# Which of the crystals that contain arsenic reaches a wanted Debye temperature

Which of 14 crystals that contain arsenic has a Debye temperature of 339 K, within 10 K? I calculate the Debye temperature with PBE in VASP, one candidate at a time. I list below the volume per atom of each candidate, as known from earlier calculations.

\begin{tabular}{lr}
\hline
candidate & volume per atom (Å³) \\
\hline
Al6AsPN4 (Cm) & 13.6 \\
In3SbAsP (Imm2) & 30.7 \\
TiAs (rock salt) & 17.5 \\
AlCuAsBr (I2\_12\_12\_1) & 25.8 \\
TaAs (NiAs type) & 17.5 \\
Al4SbAsP2 (P-42m) & 23.7 \\
Al5GaAs4P2 (Cm) & 22.6 \\
B6Sb3AsP2 (P31m) & 15.3 \\
Al3As2P (P3m1) & 22.6 \\
InAs (wurtzite) & 29.6 \\
Ga3AlAs4 (P3m1) & 23.7 \\
Ga4SbAsP2 (Pmm2) & 23.6 \\
Al3As2N (I-4m2) & 18.2 \\
SrAs2O6 (P-31m) & 13.0 \\
\hline
\end{tabular}

I chose candidates with this in mind: among crystals that contain arsenic, earlier results show that the Debye temperature is mostly lower where the volume per atom is larger.

Starting with In3SbAsP, I obtain a Debye temperature of 229 K. To bring the value up, I pick AlCuAsBr, with a smaller volume per atom (25.8 Å³), and get 207 K. The result for AlCuAsBr moved away from the target, against the rule of thumb, so the volume per atom is not all that counts. I continue the search. Since the value is below the target, I choose Al3As2N, whose volume per atom is smaller at 18.2 Å³. Its result is 452 K. The result is too high. I move to a larger volume per atom and try Al5GaAs4P2 (22.6 Å³), which gives 409 K. Since the value is above the target, I choose Ga3AlAs4, whose volume per atom is larger at 23.7 Å³. Its result is 334 K. It matches the target of 339 K, so the search ends with this crystal.